# Searching over biaxial strain in the (001) plane for a target density in KSbS2 (C2/c)

For KSbS2 (C2/c) I wanted the biaxial strain in the (001) plane at which the density reaches 2.979 g/cm³, within 0.005 g/cm³. I searched for it with MACE-MPA-0 calculations in MACE. Runs can be done at -0.75, 0, +0.75 and +1.5 % and at no other setting.

I began with a run at −0.75 % and got 3.015 g/cm³. The current value is too high. Stretching a crystal usually lowers its density, so I chose +0.75 % as the next setting. It gave 2.945 g/cm³.

Drawing a straight line through the last two results, I expected the target near +0.02 %. The closest setting I could use was 0 %, which gave 2.979 g/cm³. The value of 2.979 g/cm³ at 0 % is close enough to 2.979 g/cm³. In total I needed three runs.

For reference, here are all of these runs in the order they were carried out.

\begin{tabular}{lr}
\hline
strain (\%) & density (g/cm³) \\
\hline
-0.75 & 3.015 \\
0.75 & 2.945 \\
0 & 2.979 \\
\hline
\end{tabular}